# Search for a target electron affinity among films that contain sulfur

To identify which of 13 films that contain sulfur has an electron affinity of 2.5 eV within 0.1 eV, we compute the electron affinity of individual candidates sequentially with LDA in GPAW 26.7.0.

For each candidate, the mean nearest-neighbour distance has been determined in earlier calculations. These values are collected below.

```
candidate        crystal structure                    film  mean nearest-neighbour distance (Å)
SnS2(110)                    I-42d                   5.7 Å                                 2.37
MgS(10-10)                wurtzite                   3.5 Å                                 2.34
Zn2SeS(11-20)                 P3m1                   9.6 Å                                 2.29
ZnCd2SeS2(010)                  Cm                   6.0 Å                                 2.34
FeS2(001)                        –   8 Å, S at the surface                                 2.13
Ge3S2O4(101)                     –   7 Å, S at the surface                                 1.94
SrCa2S3(001)                     –  9 Å, Ca at the surface                                 2.83
NaLuS2(11-20)                 R-3m                   3.8 Å                                 2.54
K2S(111)              antifluorite                   8.3 Å                                 3.11
PdPtSe2S2(001)              P2_1/c                   8.4 Å                                 2.26
Bi3SbTe4S2(010)                 Cm                   8.5 Å                                 2.71
ZnS(10-10)                wurtzite                  13.0 Å                                 2.25
BaS(110)                 rock salt                  17.8 Å                                 3.06
```

Among films that contain sulfur, previous calculations indicate that a larger mean nearest-neighbour distance generally accompanies a smaller electron affinity, and the selection is made accordingly.

The initial candidate, K2S(111), returns an electron affinity of 1.4 eV.

With the result too low, Bi3SbTe4S2(010) is selected for its smaller mean nearest-neighbour distance (2.71 Å). Its calculated value is 4.5 eV.

A straight line through the last two results places the target at a mean nearest-neighbour distance of about 2.97 Å. Among the remaining candidates, BaS(110) (3.06 Å) comes closest and gives 2.5 eV.

Accordingly, this is the crystal in question, and the search ends here.